# Screening of crystals of space group R3m for a target maximum zone-centre phonon frequency without LO shift

Of 11 crystals of space group R3m, one is sought whose maximum zone-centre phonon frequency without LO shift comes to 347.25 cm⁻¹, within 10.00 cm⁻¹. Each candidate is calculated in turn with PBEsol in VASP 6.6.1. The following table lists the bulk modulus for every candidate, taken from earlier calculations.

```
candidate   bulk modulus (GPa)
In5SbP4                   59.4
AlGa3InP5                 80.5
AlB4Sb4N                 106.9
ZnInPS                    68.3
Na2Li2TeSe                25.9
Al2SbAs                   60.8
AlInP2                    75.9
NiS                      144.8
GaBAs2                    91.8
Ga4In3P7                  74.6
Al4As3P                   75.6
```

Earlier results for crystals of space group R3m show that those with a higher bulk modulus mostly have a higher maximum zone-centre phonon frequency without LO shift. This guides the choice among the candidates.

The first candidate is GaBAs2, with a maximum zone-centre phonon frequency without LO shift of 638.64 cm⁻¹.

The result is too high. A crystal with a lower bulk modulus follows, Na2Li2TeSe at 25.9 GPa, and gives 275.28 cm⁻¹.

The value is too low. With a higher bulk modulus of 59.4 GPa, In5SbP4 is next and gives 319.25 cm⁻¹.

Drawing a straight line through the last two results gives a bulk modulus of about 80.7 GPa. AlGa3InP5, with 80.5 GPa, lies nearest and yields 450.33 cm⁻¹.

The last two results, joined by a straight line, call for a bulk modulus near 63.9 GPa. Among those left, Al2SbAs (60.8 GPa) is closest. It gives 355.63 cm⁻¹.

Its result meets the target of 347.25 cm⁻¹ within the tolerance, and the search among the crystals ends.